**Band gap of SnPbO3 (cubic perovskite) as a function of pressure**

The question addressed is at which pressure the band gap of SnPbO3 (cubic perovskite) comes to 3.410 eV, within 0.020 eV. It is answered with HSE06@PBE calculations in GPAW 26.7.0. Structural relaxation had been carried out separately, with PBEsol, prior to these calculations. Runs are possible only at the following settings: 0, 2, 4 and 8 GPa.

The initial calculation is performed at 0 GPa and yields 3.152 eV.

The first run was made at one end of the available settings, and its value was too low. Only settings on one side remain, so 2 GPa was run next. It gave 3.276 eV.

The last two runs, joined by a straight line, point to about 4.2 GPa. The nearest setting that can be used is 4 GPa, where 3.397 eV is found.

This lies within the tolerance of the target, and the search is stopped here.